We determine the biaxial strain in the (001) plane at which the strain normal to the plane of ZrHf2TiO8 (P-42m) reaches −0.98 % to within 0.20 %, using r2SCAN calculations in VASP 6.6.1. No settings other than -2.4, -1.2, +1.2 and +2.4 % were included in the calculations.

An initial run at −1.2 % yields 0.99 %. The result to date is too high. It is established that a crystal that is stretched in a plane usually gets thinner across it, so the search continues with +1.2 %, for which a value of −0.86 % is obtained. As this matches −0.98 % within the tolerance, the procedure is complete after two runs.